Tuning the c-axis phonon-limited resistivity at 300 K of TiAl (P4/mmm) by pressure

For TiAl (P4/mmm), the pressure is sought at which the c-axis phonon-limited resistivity at 300 K equals 28.9 μΩ cm within 0.3 μΩ cm. All runs use PBEsol in the unnamed code. Runs exist for 0, 5, 10, 15 and 20 GPa only.

A first calculation at 15 GPa returns 25.9 μΩ cm.

The result falls short of the target. To find the direction, a second run follows at 5 GPa and yields 29.0 μΩ cm.

That result meets the target of 28.9 μΩ cm within the tolerance, so no further runs are needed.